# Selection from crystals of four elements by formation energy

The formation energy is to be calculated, candidate by candidate, for 9 crystals of four elements until one matches −0.5909 eV/atom within 0.0800 eV/atom. All runs use PBEsol in the unnamed code. Previous calculations provide the following values of volume per atom for the candidates:

```
candidate	volume per atom (Å³)
SiPbB2O6 (R-3)	10.4
Mg4Si3SnN8 (P3m1)	11.6
Cu2GePbS4 (I-4)	21.2
ZrZnCu2Se4 (I-42m)	22.5
NaCoTeO (R3m)	15.6
AlIn2Sb2As (Imm2)	30.3
TiPd6Si3Ge3 (P-6m2)	15.3
CdSnSbBr (Pmmn)	27.3
Ba4ZrHf3O12 (Im-3m)	14.4
```

Guided by earlier results for crystals of four elements, in which the formation energy is mostly higher where the volume per atom is larger, the search proceeds accordingly.

First, SiPbB2O6 is calculated, yielding −2.3048 eV/atom.

Too low: the next candidate needs a larger volume per atom. Cu2GePbS4, at 21.2 Å³, yields −0.2985 eV/atom.

Since the value lies above the target, we choose NaCoTeO, a crystal with a smaller volume per atom (15.6 Å³). It returns −0.5827 eV/atom.

After three runs, this crystal is identified as the one sought.